I have 10 crystals of two elements to choose from and want one with a maximum atomic spin moment of 1.77 μB, within 0.06 μB. The maximum atomic spin moment is calculated with PBE in FLEUR MaX-R8.1, candidate by candidate. The geometries were fixed in advance by a relaxation with PBEsol, and these calculations used them as they were. I start from the density of states near the Fermi level of each candidate, known from earlier calculations:

| candidate | DOS within 0.2 eV of the Fermi level (states/eV per atom) |
|---|---|
| Mn3Ga (Fm-3m) | 1.233 |
| FeNi3 (R-3m) | 1.181 |
| CoPt (Imm2) | 1.039 |
| CrNi3 (R-3m) | 1.627 |
| MgCo (WC type) | 1.266 |
| Sc2V (P-6m2) | 1.058 |
| TmMg3 (Cu3Au type) | 3.592 |
| Co3Cu (P4/mmm) | 1.058 |
| MnAs (rock salt) | 0.617 |
| NiPt3 (C2/c) | 1.604 |

Earlier results on crystals of two elements link a higher density of states near the Fermi level to a smaller maximum atomic spin moment in most cases, and I rely on that when picking candidates. For Mn3Ga, the first crystal I calculate, the result is 1.15 μB. Since the value is too low, I choose a crystal with a lower density of states near the Fermi level, namely MnAs at 0.617 states/eV per atom. Its result is 3.34 μB. Since the value is too high, I choose a crystal with a higher density of states near the Fermi level, namely FeNi3 at 1.181 states/eV per atom. Its result is 2.41 μB. The search ends without a match. The rule that guided it, together with the results so far, places the wanted density of states near the Fermi level between 1.181 states/eV per atom and 1.233 states/eV per atom, and I have no untried candidate in that interval. Of the crystals I computed, Mn3Ga came closest at 1.15 μB.